## Which of the films that contain lead has the wanted surface energy

To find a crystal with a surface energy of 1.229 J/m², within 0.020 J/m², among 12 films that contain lead, we calculate the surface energy of the candidates one by one, with MACE-MPA-0 in MACE.

The following table lists the mean nearest-neighbour distance for each candidate, taken from earlier calculations.

```
candidate         crystal structure    film  mean nearest-neighbour distance (Å)
SiGe2Pb(100)                 Pmn2_1   6.3 Å                               2.5028
Ba2PbO4(001)                 I4/mmm  20.1 Å                               2.3243
MgPbSeS(11-20)                  R3m   6.0 Å                               2.6214
Pb6Se5S(010)                   C2/m   6.6 Å                               2.9846
Pb3Se2S(11-20)                P-3m1   8.5 Å                               2.8222
CdPbTeS(11-20)                  R3m   6.3 Å                               2.6925
Pb5Te2Se3(100)                 C2/m   6.5 Å                               2.9413
CdRh2Pb3(110)                  Fmm2  10.0 Å                               2.7860
SnPb2SeS2(11-20)               P3m1   4.3 Å                               2.7054
Sn4PbSe5(100)                I4/mmm   6.5 Å                               2.8733
Si6SnPb(11-20)                  R3m   4.1 Å                               2.4405
PbO2(001)                    rutile   5.1 Å                               2.0705
```

Earlier results for films that contain lead show that those with a larger mean nearest-neighbour distance mostly have a lower surface energy, and this guides the choice. For Pb3Se2S(11-20), the first candidate, the surface energy is 0.213 J/m². That is too low, so we turn to a crystal with a smaller mean nearest-neighbour distance: PbO2(001), whose mean nearest-neighbour distance is 2.0705 Å. It gives 1.237 J/m². This crystal satisfies the requirement, and we can stop after two runs.